Among 14 crystals of space group R3, we seek one with a formation energy of −0.41 eV/atom within 0.10 eV/atom. The formation energy is calculated for one candidate at a time with PBEsol in VASP 6.6.1.

Earlier calculations provide the volume per atom for every candidate, as summarised in the following table.

\begin{tabular}{lr}
\hline
candidate & volume per atom (Å³) \\
\hline
BaSrScBiO6 & 14.192 \\
Zr3Hf3C2N2 & 14.268 \\
MgZrCdGeO6 & 11.155 \\
Li2MoGeS6 & 18.702 \\
CdCuSiGeO6 & 10.135 \\
KNaNb2O6 & 12.575 \\
Hf2ZnCuO6 & 11.306 \\
ScAlGa2Se6 & 21.708 \\
Ag6BiPS6 & 20.953 \\
WSn3Pb3O12 & 13.956 \\
MgIn2GeO6 & 11.059 \\
In5BN6 & 13.309 \\
Cu3Au2PdSn6 & 19.958 \\
V2AgHO6 & 10.412 \\
\hline
\end{tabular}

The choice of the next candidate is informed by earlier results for crystals of space group R3, in which the formation energy tends to be higher where the volume per atom is larger.

We begin with WSn3Pb3O12, for which the formation energy comes out as −1.61 eV/atom. This result is too low, so a crystal with a larger volume per atom is chosen next: Li2MoGeS6, with a volume per atom of 18.702 Å³. It gives −0.60 eV/atom. A linear estimate from the two most recent results suggests a volume per atom of approximately 19.595 Å³. The nearest remaining candidate is Cu3Au2PdSn6, with 19.958 Å³, which yields −0.21 eV/atom. The search thus closes without a result. Within the framework of the guiding rule, the results indicate that the wanted crystal should have a volume per atom from 18.702 Å³ to 19.958 Å³, a range that contains none of the untried candidates. The closest result, obtained for Li2MoGeS6, was −0.60 eV/atom.